Which biaxial strain in the (001) plane gives Nb2CN (Imm2) a density of 7.67 g/cm³, within 0.01 g/cm³? This is determined with PBE in Quantum ESPRESSO. Calculations can be run at 0, +0.5, +1 and +1.5 % only.

First run at 0 %: 7.83 g/cm³. The current value is too high. It is known that stretching a crystal usually lowers its density. The next setting is therefore +1 %, giving 7.72 g/cm³.

By a straight line through the last two runs, the target lies near +1.45 %. At +1.5 %, the nearest available setting, the result is 7.67 g/cm³. That is close enough to the target, so the search stops here.